Share of In replaced by Al required for a given density of In (I4/mmm)

At which share of In replaced by Al does In (I4/mmm) attain a density of 4.500 g/cm³, within 0.200 g/cm³? The question was addressed by a series of r2SCAN calculations in GPAW 26.7.0. Only the settings 0, 25, 50, 75 and 100 % can be used for the runs.

The first setting tested was 25 %, giving 6.482 g/cm³. The value exceeds the target, and with a single point the direction of change is unknown. A second calculation at 0 % gave 7.346 g/cm³. From a straight line through the last two points, the target is expected at approximately 82 %, so the nearest available setting, 75 %, was used next, giving 4.414 g/cm³. This is within the tolerance of the target, and the search was ended after three runs.

The runs are summarised below in chronological order.

```
share replaced (%)  density (g/cm³)
25                            6.482
0                             7.346
75                            4.414
```